The question is which of 8 crystals of space group R3m has a mean nearest-neighbour distance equal to 1.9667 Å to within 0.0200 Å. Candidates are calculated one after another with PBEsol+D3, using SIESTA. Candidates and their known mean atomic mass:

```json
[
  {"candidate": "Ga2TeSe", "mean atomic mass (u)": 86.5},
  {"candidate": "In5As2P3", "mean atomic mass (u)": 81.7},
  {"candidate": "GaAlAs2", "mean atomic mass (u)": 61.6},
  {"candidate": "ZnSnSe2", "mean atomic mass (u)": 85.5},
  {"candidate": "AlTlAsP", "mean atomic mass (u)": 84.3},
  {"candidate": "InBiTeSe2", "mean atomic mass (u)": 121.9},
  {"candidate": "Si4GeC5", "mean atomic mass (u)": 24.5},
  {"candidate": "MgCd7O8", "mean atomic mass (u)": 58.7}
]
```

Among crystals of space group R3m, a higher mean atomic mass has mostly gone with a larger mean nearest-neighbour distance in earlier results. The next candidate is chosen on this basis.

Starting with In5As2P3, the calculation yields a mean nearest-neighbour distance of 2.5688 Å. Above target. Selecting a lower mean atomic mass: Si4GeC5, mean atomic mass 24.5 u, result 1.8997 Å. Since the value falls short of the target, the search moves to a higher mean atomic mass. MgCd7O8, at 58.7 u, gives 2.1385 Å. The search ends here without a candidate. According to the rule that guided it and the values computed so far, the wanted crystal would have a mean atomic mass from 24.5 u to 58.7 u, and none of the candidates not yet computed lies in that interval. Of the crystals computed, Si4GeC5 came closest, at 1.8997 Å.